Reaching a chosen lattice parameter b in TaZnB4 (Pmmm) by adjusting share of B replaced by C

At which share of B replaced by C does the lattice parameter b of TaZnB4 (Pmmm) reach 3.419 Å, within 0.006 Å? To answer this, calculations with PBE in the unnamed code are run at several settings. Runs can be made at 0, 3.12, 6.25 and 12.5 %, but not at values in between or beyond these.

Starting at 3.12 %, we obtain 3.380 Å. The result is too low, but a single run leaves the direction open. A second calculation at 12.5 % gives 3.475 Å.

From the last two points, a straight line hits the target at about 7.0 %. Running at 6.25 %, as close as the settings allow, yields 3.418 Å. This lies within the tolerance of the target, so the search ends here.